# Target band gap in crystals that contain aluminium

Which of 11 crystals that contain aluminium has a band gap of 1.802 eV within 0.070 eV? Candidates calculated in turn with r2SCAN using VASP. Known values of mean nearest-neighbour distance from previous calculations, per candidate:

```
candidate	structure	mean nearest-neighbour distance (Å)
Y2Al3N5	Immm	2.12
AlMo4C3	P6_3/mmc	2.21
AlCu2	I4/mmm	2.52
Sc3Al2InN6	Amm2	2.01
AlGaInAsP2	Cm	2.41
Al2CoAg	P4/mmm	2.55
Al2InBiP2	Cm	2.46
Al5GaP6	P3m1	2.37
Al2Pb	I4/mmm	2.93
Al2Ga2SbAs2P	Ama2	2.45
RbHf2AlO6	P4/mmm	2.02
```

The choice of candidates relies on earlier results for crystals that contain aluminium, in which a larger mean nearest-neighbour distance has mostly come with a smaller band gap.

Run 1, AlMo4C3: band gap 0.000 eV.

Below target, so smaller mean nearest-neighbour distance next: Sc3Al2InN6, mean nearest-neighbour distance 2.01 Å, gives 1.817 eV.

This is the crystal sought. Search closed.